The question is at which biaxial strain in the (001) plane the mean nearest-neighbour distance of ZnGa2S4 (I-4) comes to 2.3093 Å to within 0.0005 Å. It is answered by calculations with PBEsol in GPAW. No setting other than -2, -1, 0, +1 and +2 % can be used in the runs.

First setting: 0 %. Result: 2.3074 Å.

At this stage the result is too low, and stretching a crystal usually moves its atoms apart. Setting +1 % is therefore run next. It gives 2.3091 Å.

The result agrees with the target of 2.3093 Å to within the tolerance, so the search is complete after two runs.